### Finding the biaxial strain in its plane that gives ZrSnF6 (single layer) a set ionisation energy

We calculate the ionisation energy of ZrSnF6 (single layer) with PBEsol in CP2K at several values of the biaxial strain in its plane until it equals 6.994 eV within 0.004 eV. Before these calculations, the structures were relaxed using PBE. The calculations can be run at -1, -0.5, 0, +0.5 and +1 % and at no other setting.

Start at −0.5 %, which gives 6.973 eV. This is too low. To find the direction, a second run at −1 % gives 6.954 eV. A linear estimate puts the target at about +0.05 %, so 0 % is next and gives 6.995 eV. This lies within the tolerance. Done after three runs.